Which biaxial strain in the (11-20) plane puts the density of AgPd (P3m1) at 11.01 g/cm³, within 0.02 g/cm³? Calculations with PET-OMat-S in UPET settle it. Runs are only available at -2.4, -1.2, 0, +1.2 and +2.4 %.

I started at 0 % and got 10.83 g/cm³. The value is too low, and since stretching a crystal usually lowers its density, the next run uses -2.4 %. It gives 11.02 g/cm³. This is within the tolerance, and the search is done.